This part of the report searches 12 crystals of space group P3m1 for one with a volume per atom of 26.46 Å³, within 0.60 Å³, and the volume per atom of each candidate is calculated in turn with MACE-MPA-0 in MACE 0.3.16.

The mean atomic mass of every candidate is already known and is listed in the table below.

| candidate | mean atomic mass (u) |
|---|---|
| TaAlN2 | 58.99 |
| AlB2Sb2As | 61.17 |
| Co5Ru3 | 74.73 |
| CuAg2Sn | 99.50 |
| Zn3HgTe2S2 | 89.51 |
| Si4SnC3 | 33.39 |
| Mn5HgTe6 | 103.41 |
| GaB2As2P | 45.36 |
| NbAlCO | 36.97 |
| AlIn2B5N8 | 26.42 |
| LaGdSeO2 | 81.43 |
| LiGaInCuO4 | 39.88 |

The choice of candidates was guided by earlier results for crystals of space group P3m1, which show that those with a higher mean atomic mass mostly have a larger volume per atom as well. The first calculation was done for TaAlN2, and the result is 11.80 Å³. The value is below the target, so the search moves to a candidate with a higher mean atomic mass. This is Mn5HgTe6, whose mean atomic mass is 103.41 u, and it gives 34.00 Å³. A straight line through the last two results puts the target at a mean atomic mass of about 88.32 u. Of the remaining candidates, Zn3HgTe2S2 comes closest with 89.51 u, and it gives 26.38 Å³. This meets the target of 26.46 Å³ within the tolerance, so the search ends with this crystal after three runs.